### Selecting a crystal by minimum direct gap among crystals of two elements

Task: among 11 crystals of two elements, find one with a minimum direct gap of 2.3 eV (tolerance 0.1 eV). Method: TASK, in VASP, one candidate per run. Structural relaxation was done separately, with HSE06.

Each candidate, with its mean atomic mass, which is already known:

<table>
<tr><th>candidate</th><th>structure</th><th>mean atomic mass (u)</th></tr>
<tr><td>HgTe</td><td>P3_221</td><td>164.1</td></tr>
<tr><td>BaO2</td><td>I4/mmm</td><td>56.4</td></tr>
<tr><td>InP</td><td>wurtzite</td><td>72.9</td></tr>
<tr><td>ZnTe</td><td>P6_422</td><td>96.5</td></tr>
<tr><td>TlCl</td><td>rock salt</td><td>119.9</td></tr>
<tr><td>HfO2</td><td>Pca2_1</td><td>70.2</td></tr>
<tr><td>CdTe</td><td>wurtzite</td><td>120.0</td></tr>
<tr><td>HfSe2</td><td>Pca2_1</td><td>112.1</td></tr>
<tr><td>Nb2O5</td><td>C2/m</td><td>38.0</td></tr>
<tr><td>SnO2</td><td>Pa-3</td><td>50.2</td></tr>
<tr><td>SnO2</td><td>rutile</td><td>50.2</td></tr>
</table>

The choice is guided by earlier results for crystals of two elements, in which those with a higher mean atomic mass mostly have a smaller minimum direct gap.

For TlCl, the first candidate, the minimum direct gap is 4.5 eV. Above the target, so the choice moves to a higher mean atomic mass. HgTe (164.1 u) gives 1.5 eV. Since the last result is too low, the next candidate has a lower mean atomic mass: CdTe, at 120.0 u, giving 2.0 eV. No crystal found. The mean atomic mass sought lies between 119.9 u and 120.0 u, as follows from the results so far and the rule guiding the search. None of the remaining untried candidates has a mean atomic mass there. Closest value: 2.0 eV, for CdTe.